The question is: what pressure brings the minimum direct gap of CdCu2SiTe4 (I-42m) to 0.307 eV, to within 0.020 eV? The calculations use LDA in Quantum ESPRESSO. All structures had first been relaxed with PBEsol. The properties were then calculated with another method. Only the following settings can be used in a run: 0, 2, 4 and 8 GPa.

Run 1 is at 8 GPa and gives 0.617 eV.

The result of the first run, made at the edge of the range of settings, was above the target. This leaves settings on one side only. Of these, 2 GPa is run next, with the result 0.404 eV.

A linear estimate from the last two runs puts the target near −0.7 GPa. We use the closest available setting, 0 GPa. It gives 0.301 eV.

No further runs are needed, because this value is within the tolerance. In total, the search took three runs.